The question for this part of the work was at what thickness of a hydrogen-capped film with (110) faces the minimum direct gap of C (diamond) comes to 3.028 eV, within 0.030 eV. We answered it with HSE06@PBE calculations in GPAW. All calculations start from structures that had previously been relaxed with PBEsol. Only the settings 3.8, 5, 6.3 and 7.5 Å were available for runs, and no values between them have been computed.

We began at 5 Å and obtained 3.180 eV. That was higher than wanted, but one run could not show which way to go, so we probed at 3.8 Å as well and found 3.585 eV. Because the last step had led the wrong way, we reversed direction and ran at 7.5 Å, obtaining 2.946 eV. Since the results at 5 Å and 7.5 Å bracket the target, the next run was placed at 6.3 Å, in between, and gave 3.023 eV. That is close enough to the target of 3.028 eV, and no further runs were needed.